Target: an effective electron mass of 0.45 mₑ, within 0.01 mₑ, among 8 crystals that contain mercury. Each candidate is calculated separately with PBE+D3(BJ) in VASP 6.6.1. The calculations used structures previously relaxed with PBEsol.

Table: band gap of the candidates, from earlier calculations.

```
candidate          band gap (eV)
Cd3HgSe2S2 (Pmm2)          0.362
AlInHgTe4 (I-4)            1.037
AlIn3Hg2Te8 (C2)           0.706
ZnHgSeSO8 (Pm)             1.859
ZnHgSe2O8 (Pm)             1.473
ZnHgS2O8 (Pm)              2.269
Zn3Hg2SeS4 (R3m)           0.551
MgCd2HgTe4 (Cm)            0.752
```

Trend for crystals that contain mercury from earlier results: larger band gap, mostly larger effective electron mass. The search follows this trend. First, AlIn3Hg2Te8 is calculated, giving 0.08 mₑ. The result is too low. ZnHgS2O8, with a larger band gap of 2.269 eV, follows and gives 0.45 mₑ. This meets the target within the tolerance, and the search among the crystals ends here.